For Si2N2O (Cmc2_1), the aim is to find the thickness of a film with (110) faces at which the electron affinity comes to 3.340 eV, within 0.020 eV, using LDA calculations in VASP 6.6.1. Only the settings 4.7, 9.3, 14 and 18.7 Å were available for the runs.

At 14 Å, the first run yields 3.264 eV. Since the value is too low and one run alone cannot show the direction, a second run follows at 9.3 Å, giving 3.339 eV. With this value inside the tolerance, the search is complete after two runs.